The question addressed here is what biaxial strain in the (001) plane gives ZrCo2Si2 (I4/mmm) a mean nearest-neighbour distance of 2.363 Å, within 0.002 Å. It is answered by a sequence of PBE calculations in SIESTA. Calculations are available only at the following settings: -2, -1, 0, +1 and +2 %.

The initial setting is 0 %, and the corresponding result is 2.383 Å.
So far the result is too high. It is known that stretching a crystal usually moves its atoms apart. The search therefore moves to -2 %, which yields 2.363 Å.
The result is within the tolerance, so no further run is needed. In total, two runs were made.